# Adjusting isotropic strain to reach a target pressure in Ru (hcp)

Target for this search: a pressure of -36.6 GPa for Ru (hcp), within 0.1 GPa, set by choosing the isotropic strain. The runs are done with r2SCAN in the unnamed plane-wave code. We can run the calculations at -2.65, -0.73, +0.77, +1.72, +5.49 and +5.56 %, and at no other settings.

At -0.73 %, the first result is 7.8 GPa.
At present the value is too high. Physics tells us that compressing the lattice raises the pressure, so +0.77 % comes next. Its result is -7.3 GPa.
Next, +5.49 % is chosen as the setting nearest to +3.681 %, where a straight line through the last two runs meets the target. It gives -36.6 GPa.
Being within the tolerance, this result concludes the search.